# Finding the biaxial strain in the (0001) plane that gives Ta2Zn4O9 (P-3c1) a chosen density

Calculations with r2SCAN in VASP seek the biaxial strain in the (0001) plane at which the density of Ta2Zn4O9 (P-3c1) equals 7.73 g/cm³, within 0.01 g/cm³. Runs can be made at -1.5, -1, -0.5 and 0 % only.

The search starts at -1.5 %. This gives 7.86 g/cm³. The result so far was too high. Since stretching a crystal usually lowers its density, the next run used -1 %. It gave 7.82 g/cm³. The last two runs define a straight line. It meets the target at about +0.12 %. The next run is at 0 %, the nearest setting. The result is 7.73 g/cm³. The value is within the tolerance of the target, so the search stopped.